The aim is to find the thickness of a film with (11-20) faces at which GaAl3As4 (R3m) attains an ionisation energy of 5.402 eV (tolerance 0.020 eV). Calculations with LDA in Quantum ESPRESSO 7.5 are used to answer this. Calculations are available only at the following settings: 4, 6, 8 and 10 Å.

The run at 4 Å returns 5.706 eV.

An extreme setting was used for the first run, and the resulting value exceeded the target. The remaining settings all lie on one side of it. Of these, 8 Å came next and gave 5.443 eV.

The direction was correct, though the step was too small. At 10 Å, further on, the value is 5.399 eV.

This meets the target within the tolerance. The search concludes after three runs.